PET-MAD-S 1.6 calculations in UPET locate the share of Zr replaced by Nb that gives ZrC (rock salt) a density of 6.6 g/cm³, within 0.1 g/cm³. We can run calculations only at 0, 33.3, 66.7 and 100 %.

At 33.3 %, the first run yields 7.0 g/cm³. The value exceeds the target. A single run gives no direction, so we try 66.7 % next and get 7.4 g/cm³. The direction is wrong. A run on the other side, at 0 %, yields 6.5 g/cm³. This lies within the tolerance around the target of 6.6 g/cm³, so the search stops after three runs.

The runs described above appear below in chronological order.

| share replaced (%) | density (g/cm³) |
|---|---|
| 33.3 | 7.0 |
| 66.7 | 7.4 |
| 0 | 6.5 |